Which of 13 crystals that contain vanadium has a mean nearest-neighbour distance of 2.4714 Å, within 0.0300 Å? You calculate the mean nearest-neighbour distance for one candidate at a time with PBEsol in GPAW. Here is the known mean atomic mass of each candidate.

```
candidate	structure	mean atomic mass (u)
VSe	NiAs type	65.0
V2SeO2	I4/mmm	42.6
VSi2SnC2	P3m1	41.6
TiVO3	R3c	29.4
NbVN2	Ama2	43.0
VSeO	Pmn2_1	48.6
VPt	Pmma	123.0
TiV2Fe3	P-3m1	52.9
HfV2SiC4	P3m1	44.6
VReB4	P-6m2	46.7
HfVRe	Imma	138.5
ZrTiVN3	P3m1	38.7
V3Ge4Sn	P-43m	70.3
```

Among crystals that contain vanadium, those with a higher mean atomic mass mostly have a larger mean nearest-neighbour distance in earlier results, and this guides our choice. NbVN2 comes first, with a mean nearest-neighbour distance of 2.1015 Å. That is too low, so the next candidate has a higher mean atomic mass: V3Ge4Sn, with 70.3 u. It gives 2.4546 Å. That matches the target of 2.4714 Å, and the search ends after two runs.